## Setting the minimum direct gap of H3SeC4 (P2_1/c) by way of the pressure

At which pressure does the minimum direct gap of H3SeC4 (P2_1/c) reach 2.473 eV, within 0.009 eV? Calculations with HLE17 in VASP 6.6.1 should answer this. The geometries used here had been relaxed with r2SCAN+D3(BJ) first. Only a fixed set of settings can be run here: 0, 1.5, 3 and 6 GPa.

The first run, at 0 GPa, gives 2.582 eV.

Too high on the first run, at the edge of the range. Only one direction is left to search. With 1.5 GPa, the result is 2.523 eV.

The linear estimate from the last two runs is about 2.8 GPa. The closest available setting is 3 GPa, and it gives 2.477 eV.

That is within the tolerance, so the search stops here.